At which share of Zn replaced by Mg does the density of Zn3HgSe2S2 (Amm2) reach 5.634 g/cm³, within 0.080 g/cm³? I answer this question with PBEsol calculations in SIESTA 5.4.2. For this question, I am limited to 0, 33.3, 66.7, 83.3 and 100 %.

A run at 100 % comes first, and it yields 4.054 g/cm³. The first run sat at one end of the available settings and fell short. That leaves me settings on one side only. The next is 83.3 %, and it gives 4.302 g/cm³. The change was in the right direction, though not large enough. A run further on, at 66.7 %, yields 4.555 g/cm³. The direction was right and the step too small. At 0 %, further on, the value is 5.660 g/cm³. That is close enough to the target of 5.634 g/cm³, and I stop after four runs. Interpolating between the runs, I would reach exactly 5.634 g/cm³ at about 1.6 %.